Searching point defects in crystals that contain nitrogen for a given defect formation energy

Find, among 11 point defects in crystals that contain nitrogen, one with a defect formation energy of 2.39 eV within 0.30 eV. Each candidate is calculated in turn with PBEsol in the unnamed plane-wave code.

Start from outward shift of the neighbours, known for each candidate from earlier calculations.

\begin{tabular}{lrrr}
\hline
candidate & crystal structure & defect & mean outward shift of neighbours (Å) \\
\hline
Ta2CN & Cmc2\_1 & C-on-N antisite, cell of 32 atoms & 0.00 \\
ZrHfN2 & P-6m2 & N vacancy, cell of 47 atoms & 0.04 \\
NbMoN2 & P-6m2 & Nb vacancy, cell of 35 atoms & 0.08 \\
HfN & NiAs type & Hf vacancy, cell of 35 atoms & 0.09 \\
Hf2Ti2C3N & R-3m & N vacancy, cell of 31 atoms & 0.08 \\
Hf3TiN4 & C2/m & Hf vacancy (site 3 of 4), cell of 47 atoms & 0.04 \\
Sc2AlGaN4 & I-4 & Al vacancy, cell of 31 atoms & 0.50 \\
Zr3SiGe2N8 & Imm2 & N vacancy (next to 1 Ge and 3 Zr), cell of 27 atoms & 0.02 \\
ZrSi3Ge2N8 & Cc & Si-on-Ge antisite (site 2 of 2), cell of 28 atoms & -0.09 \\
Ga2In2AsN3 & R3m & N vacancy (next to 1 Ga), cell of 31 atoms & -0.50 \\
Si3Ge3N8 & Cc & Ge vacancy (site 1 of 3), cell of 27 atoms & 0.26 \\
\hline
\end{tabular}

Earlier results for point defects in crystals that contain nitrogen show that a larger outward shift of the neighbours mostly goes with a higher defect formation energy. This guides the choice. We start with the N vacancy in ZrHfN2: 3.54 eV. Since the value is too high, the C-on-N antisite in Ta2CN follows, its outward shift of the neighbours being smaller at 0.00 Å. It yields 2.28 eV. This is the one looked for. It agrees with 2.39 eV within the tolerance.